The task was to find which of 12 sheets that contain indium had an electron affinity of 4.71 eV, within 0.07 eV. The electron affinity was calculated with PBE+D3(BJ) in GPAW for one candidate at a time.

Earlier calculations had given the band gap for each candidate, as shown in the following table.

```
candidate,form,band gap (eV)
InSb2Se4Br,single layer,1.200
ScInS3,single layer,0.745
InTeI,single layer,1.988
In2S3,"turned 180°, S over S",0.959
Ga2In4TeSe5,2 layers,0.937
Ga5InTe6,single layer,1.377
Ga5In3Se8,single layer,1.756
NbInP2Br2,single layer,0.426
In8Se5S3,single layer,1.748
In2Te5,2 layers,0.886
GaInSeS,"turned 180°, Se over a hollow",1.154
Ga3InSe2S2,2 layers,1.578
```

Earlier results for sheets that contain indium showed that those with a larger band gap mostly had a smaller electron affinity, and this was used to guide the choice of candidates.

First, InTeI was calculated, giving an electron affinity of 4.03 eV. To bring the value up, a candidate with a smaller band gap was needed. The choice was Ga3InSe2S2, at 1.578 eV, and its result was 4.12 eV. Because the result was too low, the search turned to a smaller band gap. InSb2Se4Br, with a band gap of 1.200 eV, gave 4.39 eV. The last two results, joined by a straight line, pointed to a band gap of about 0.752 eV. The next candidate was therefore ScInS3, with 0.745 eV, and it gave 5.78 eV. A linear estimate from the last two results placed the target at a band gap of about 1.095 eV. The nearest candidate left was GaInSeS (1.154 eV), which gave 4.67 eV. This crystal was therefore the one sought, found after five runs.